**Determination of the pressure giving a set lattice parameter a for LaS (rock salt)**

Target: a lattice parameter a of 5.790 Å within 0.002 Å for LaS (rock salt). Variable: pressure. Calculations: PET-OMAD-S, UPET. Only the settings 0, 0.5, 1 and 1.5 GPa are available for calculation.

First result, at 0 GPa, is 5.824 Å. Result so far: too high. Known relation: pressure usually shortens the lattice parameters. Next setting accordingly: 1 GPa. Value: 5.804 Å. Estimate (straight line, last two runs): 1.70 GPa. Available setting closest to it: 1.5 GPa, with 5.791 Å. This is within the tolerance, and the search ends.